Target: a minimum direct gap of 3.415 eV ± 0.030 eV for SnSiO4 (R-3m). Runs with PBEsol in Quantum ESPRESSO 7.5 vary the pressure until the target is met. Runs are possible only at 0, 2, 4 and 8 GPa.

At 0 GPa, the first result is 2.782 eV. The opening run takes an extreme setting. Its value comes out too low, so only the settings on one side stay in play. Next is 2 GPa, which gives 2.969 eV. By a straight line through the two latest runs, the target falls at about 6.8 GPa. The closest setting, 8 GPa, yields 3.434 eV. The value falls within the tolerance. No further run is needed.